Calculations with r2SCAN+rVV10 in VASP, one candidate at a time, look for an effective electron mass of 0.25 mₑ within 0.02 mₑ among 12 crystals of two elements. Crystal structures relaxed with rev-vdW-DF2 before these calculations. The band gap of the candidates, from earlier calculations:

<table>
<tr><th>candidate</th><th>structure</th><th>band gap (eV)</th></tr>
<tr><td>SnO</td><td>Cmc2_1</td><td>1.577</td></tr>
<tr><td>SnS</td><td>Cmce</td><td>0.740</td></tr>
<tr><td>Tl2O</td><td>R-3m</td><td>0.737</td></tr>
<tr><td>GeS</td><td>Cmcm</td><td>0.534</td></tr>
<tr><td>CrCl3</td><td>R-3</td><td>2.354</td></tr>
<tr><td>BN</td><td>P6_3/mmc</td><td>4.089</td></tr>
<tr><td>SnO</td><td>Cmce</td><td>1.575</td></tr>
<tr><td>GeO</td><td>Cmce</td><td>2.098</td></tr>
<tr><td>GeSe</td><td>R3m</td><td>0.487</td></tr>
<tr><td>BN</td><td>P-6m2</td><td>4.870</td></tr>
<tr><td>MgO</td><td>rock salt</td><td>5.490</td></tr>
<tr><td>Ge2O3</td><td>Cmcm</td><td>2.509</td></tr>
</table>

For crystals of two elements, earlier results link a larger band gap mostly to a larger effective electron mass. The choice of candidates follows this.

GeO first. Its effective electron mass comes out as 0.38 mₑ. The result is too high, which points to a smaller band gap. The next candidate is therefore SnO (Cmc2_1), with a band gap of 1.577 eV, and it gives 0.29 mₑ. Linear estimate: band gap of about 1.345 eV. Closest remaining candidate SnO (Cmce) (1.575 eV) gives 0.30 mₑ. Contrary to the rule of thumb, SnO (Cmce) moved the result away from the target. Something besides band gap matters here. The search goes on. Since the value is above the target, SnS is chosen for its smaller band gap (0.740 eV). Result: 0.27 mₑ. Close enough to 0.25 mₑ, so this is the crystal sought.